Which of the crystals of the WC type has the wanted density

The task is to find a crystal with a density of 8.418 g/cm³, within 0.500 g/cm³, among 9 crystals of the WC type. Calculations run one by one with MEAM in LAMMPS 22 Jul 2025. Already available for all candidates: the mean atomic mass.

<table>
<tr><th>candidate</th><th>mean atomic mass (u)</th></tr>
<tr><td>NiPd</td><td>82.6</td></tr>
<tr><td>CoPt</td><td>127.0</td></tr>
<tr><td>NiCu</td><td>61.1</td></tr>
<tr><td>MgAl</td><td>25.6</td></tr>
<tr><td>TiAl</td><td>37.4</td></tr>
<tr><td>CoCu</td><td>61.2</td></tr>
<tr><td>CoPd</td><td>82.7</td></tr>
<tr><td>NiPt</td><td>126.9</td></tr>
<tr><td>TiV</td><td>49.4</td></tr>
</table>

The search relies on earlier results for crystals of the WC type. In these, the density is mostly higher where the mean atomic mass is higher.

1. The first candidate is CoPt. Its density comes out as 15.471 g/cm³.
2. That is too high. Next comes a crystal with a lower mean atomic mass: CoPd, at 82.7 u. It gives 10.431 g/cm³.
3. Linear estimate from the last two results: mean atomic mass of about 65.0 u. Nearest remaining candidate: CoCu, 61.2 u. Result: 8.757 g/cm³.

This is the crystal that was looked for. The search ends here.